The goal is a mean nearest-neighbour distance of 1.6278 Å for BeO (wurtzite), within 0.0009 Å. The setting varied is the biaxial strain in the (0001) plane. Calculations use PBEsol in VASP 6.6.1. Only the settings -1.5, -1, -0.5 and 0 % are available for runs.

Run one uses 0 %. It yields 1.6459 Å. The current value is too high. It is known that stretching a crystal usually moves its atoms apart. The search therefore moves to -0.5 %, which gives 1.6400 Å.

Fitting a straight line to the last two runs gives an estimate of -1.53 %. The run is made at -1.5 %, the nearest available setting. The result is 1.6284 Å. The result is close enough to the target. The search finishes after three runs.